The aim is to find which of 13 crystals with the rock-salt structure has a maximum zone-centre phonon frequency without LO shift of 121.89 cm⁻¹, to within 10.00 cm⁻¹. The maximum zone-centre phonon frequency without LO shift is calculated for one candidate at a time with PBEsol in VASP.

Earlier calculations give the following mean nearest-neighbour distance for the candidates:

| candidate | mean nearest-neighbour distance (Å) |
|---|---|
| MoN | 2.1472 |
| ScSe | 2.7008 |
| MgS | 2.5888 |
| ScC | 2.3192 |
| AsTe | 2.9249 |
| LaBi | 3.2771 |
| BaS | 3.1654 |
| GaBi | 2.9432 |
| InTe | 3.0805 |
| InS | 2.7921 |
| ZrS | 2.5841 |
| ThC | 2.6496 |
| HfB | 2.3955 |

Candidates are picked using a trend seen in earlier results for crystals with the rock-salt structure, where a larger mean nearest-neighbour distance mostly goes with a lower maximum zone-centre phonon frequency without LO shift. The first calculation, for AsTe, gives a maximum zone-centre phonon frequency without LO shift of 152.18 cm⁻¹. This is too high, so a crystal with a larger mean nearest-neighbour distance is tried next: GaBi, whose mean nearest-neighbour distance is 2.9432 Å. It gives 115.02 cm⁻¹. This crystal is therefore the one that was looked for, and no further candidates need checking.